Which of 13 crystals that contain caesium has a maximum zone-centre phonon frequency without LO shift of 177.50 cm⁻¹, within 10.00 cm⁻¹? To find out, I calculated the maximum zone-centre phonon frequency without LO shift for one candidate at a time. I used MACE-MPA-0 in MACE 0.3.16.

For each candidate, the volume per atom is already known from earlier work. The table shows these values.

| candidate | structure | volume per atom (Å³) |
|---|---|---|
| Cs2Sr8Si3S5 | Fmm2 | 32.40 |
| Cs2GaAgCl6 | P-3m1 | 32.15 |
| CsRbAgAuCl6 | F-43m | 27.92 |
| CsLuTi2O6 | Amm2 | 13.10 |
| Cs2AgSbI6 | P4/mmm | 45.82 |
| CsIBr2 | R-3m | 42.77 |
| CsLiI2 | P-3m1 | 41.46 |
| CsPbBr3 | cubic perovskite | 43.48 |
| Cs3ICl2 | P-6m2 | 48.31 |
| CsTaCl3 | P6_3/mmc | 27.82 |
| CsCaI2Cl | P4/mmm | 43.01 |
| Cs4VBiCl12 | R-3m | 36.09 |
| Cs2Pb2Br3Cl3 | P-4m2 | 40.81 |

The choice of candidate follows earlier results. For crystals that contain caesium, the maximum zone-centre phonon frequency without LO shift mostly falls as the volume per atom rises.

For the first run, I chose CsLuTi2O6. Its calculated maximum zone-centre phonon frequency without LO shift is 732.90 cm⁻¹. The last result is above the target. So I looked for a larger volume per atom. Cs2AgSbI6 has a volume per atom of 45.82 Å³ and gives 119.12 cm⁻¹. I drew a straight line through the last two results. It meets the target at a volume per atom of roughly 42.71 Å³. CsIBr2 is nearest to this, with 42.77 Å³, and gives 175.50 cm⁻¹. The result lies within the tolerance. This crystal is the answer, found after three runs.